Which of the crystals that contain aluminium meets a set shear modulus

The aim was to find which of 13 crystals that contain aluminium had a shear modulus of 110.08 GPa, within 4.00 GPa. The shear modulus was calculated for one candidate at a time with PET-OMAD-S in UPET.

The table below records the volume per atom of each candidate, taken from earlier calculations.

```json
[
  {"candidate": "AlGa5PN5", "structure": "P3m1", "volume per atom (Å³)": 12.402},
  {"candidate": "AlGaCu6", "structure": "Pmm2", "volume per atom (Å³)": 11.983},
  {"candidate": "AlGa4As2P3", "structure": "Cm", "volume per atom (Å³)": 21.159},
  {"candidate": "Al4CoOs3", "structure": "Im-3m", "volume per atom (Å³)": 12.979},
  {"candidate": "Li2Al2Te3Se", "structure": "C2", "volume per atom (Å³)": 27.674},
  {"candidate": "AlIn5As6", "structure": "Cm", "volume per atom (Å³)": 27.276},
  {"candidate": "Al3Ga3Sb2As3P", "structure": "Cm", "volume per atom (Å³)": 24.114},
  {"candidate": "Al2InAuP4", "structure": "Pmm2", "volume per atom (Å³)": 21.577},
  {"candidate": "TiAlCu", "structure": "P3m1", "volume per atom (Å³)": 14.346},
  {"candidate": "Al3SbAs2", "structure": "Cm", "volume per atom (Å³)": 24.877},
  {"candidate": "AlIn4N5", "structure": "R3m", "volume per atom (Å³)": 14.490},
  {"candidate": "AlCuRu", "structure": "I4mm", "volume per atom (Å³)": 12.765},
  {"candidate": "Sc4AlInN6", "structure": "Pmmm", "volume per atom (Å³)": 10.962}
]
```

Earlier results for crystals that contain aluminium showed that those with a larger volume per atom mostly had a lower shear modulus. This trend guided the choice of candidates.

First, Al2InAuP4 was calculated. Its shear modulus came out as 15.31 GPa. The result lay below the target. The next candidate, Sc4AlInN6, had a smaller volume per atom (10.962 Å³) and gave 132.50 GPa. A straight line through the two latest results set the target near a volume per atom of 12.993 Å³, so Al4CoOs3, at 12.979 Å³, was calculated next. It gave 112.39 GPa. It matched 110.08 GPa within the tolerance, which identified it as the crystal looked for. The search took three runs.